This section determines the strain along [110] under uniaxial stress for which FeF2 (rutile) attains a transverse strain of -0.47 %, to within 0.06 %, using PBEsol calculations in VASP 6.6.1. For this question, the available settings are -2, -1, +1 and +2 %. Runs at any setting in between cannot be made.

As a starting point, a run at +2 % yields -0.65 %. A crystal that is stretched in one direction usually shrinks across it, as is known from physics. With the current value too low, this fixes the side on which the next setting lies, and -1 % was therefore run. Its result was 0.40 %. The target is enclosed by the runs at -1 % and +2 %. A calculation at +1 %, which lies between them, gives -0.35 %. Since the target of -0.47 % falls between the results for +1 % and +2 %, and these are neighbouring settings, no setting in between is available to try. Neither result is within the tolerance, so the search stops here. The better of the two is +1 %, with -0.35 %, and interpolating linearly gives about +1.4 % as the point where the target would be met.